The share of Zn replaced by Hg required for the volume per atom of ZnTe (zinc blende) to reach 30.99 Å³, within a tolerance of 0.30 Å³, is located by a series of PBEsol runs in the unnamed code. The accessible settings were limited to 0, 25, 50, 75 and 100 %, and no intermediate values were considered.

The first run, at 75 %, gives 32.73 Å³. A value above the target is obtained, so a second point is required to establish the trend. At 25 %, 29.44 Å³ results. From a straight line through the two most recent results, the target is expected at about 49 %. At 50 %, the nearest available setting, 31.02 Å³ is obtained. The tolerance is therefore satisfied, and the search was completed after three runs.